### Searching crystals that contain gallium for a wanted value of minimum direct gap

Out of 9 crystals that contain gallium, the aim was to find one with a minimum direct gap of 1.49 eV, allowing 0.10 eV. Candidates were calculated one after another with HSE06@PBE in GPAW. The calculations started from structures that had been relaxed with PBEsol.

For every candidate, the mean atomic mass had been known beforehand. The table below gave it.

| candidate | structure | mean atomic mass (u) |
|---|---|---|
| Ga3ClO4 | P4/mmm | 39 |
| Al2GaInSb4 | Amm2 | 91 |
| Ga2InAsP2 | P3m1 | 65 |
| AlGa2InO6 | R3 | 38 |
| AlGa5As6 | R3 | 69 |
| GaHO2 | Pnma | 26 |
| MgGa2GeN4 | I-4 | 37 |
| AlGaTlP3 | Imm2 | 66 |
| Al2GaInN4 | I-4 | 37 |

For crystals that contain gallium, earlier results indicated that a higher mean atomic mass mostly went with a smaller minimum direct gap. We used this to choose among the candidates.

A first run was made for Al2GaInSb4, giving 0.78 eV. The value lay below the target, so the search moved to a lower mean atomic mass. For AlGa5As6, with 69 u, the calculation gave 1.35 eV. From the last two results, a linear estimate gave a mean atomic mass of about 64 u. Of those not yet calculated, Ga2InAsP2 was nearest at 65 u. It gave 1.38 eV. Since the value was below the target, the search moved to a lower mean atomic mass with Ga3ClO4, at 39 u, which gave 1.96 eV. The search was closed after four runs. Based on what had been computed and on the rule that steered the choice of candidates, a mean atomic mass between 39 u and 65 u was expected for the wanted crystal. No untried candidate fell between those bounds. The result nearest to the goal was 1.38 eV, obtained for Ga2InAsP2.